Finding a crystal with a given electron affinity among films with (110) faces

Here is a search problem. Which of these 10 films with (110) faces has an electron affinity of 0.737 eV to within 0.080 eV? We answer it with VASP at the r2SCAN level, one candidate after another. The structures used here were relaxed beforehand with PBE.

Here is the band gap of each candidate, taken from earlier calculations.

| candidate | crystal structure | film | band gap (eV) |
|---|---|---|---|
| Sc3In2N5(110) | I4/mmm | 9.2 Å | 1.00 |
| YIrC2(110) | Amm2 | 8.5 Å | 0.35 |
| InBi(110) | zinc blende | 9.7 Å | 0.32 |
| MgO(110) | rock salt | 7.5 Å | 2.41 |
| GaN(110) | zinc blende | 11.3 Å | 1.77 |
| HfGeTe4(110) | Cmc2_1 | 11.5 Å | 0.62 |
| SiGe(110) | zinc blende | 11.9 Å, H-capped | 1.26 |
| CsRbClF(110) | P4mm | 9.5 Å | 5.22 |
| MgSiN2(110) | I-42d | 9.8 Å | 3.06 |
| HfPtSe2S2(110) | Imm2 | 15.8 Å | 0.40 |

For films with (110) faces, earlier results show the band gap and the electron affinity mostly moving in opposite directions, so a larger band gap suggests a smaller electron affinity. That guides our choice.

As a first try we take MgSiN2(110). The calculated electron affinity is 2.471 eV. Too high a result points to a larger band gap, and CsRbClF(110), at 5.22 eV, is calculated next, yielding 0.730 eV. The result is close enough, so the search can stop here with this crystal.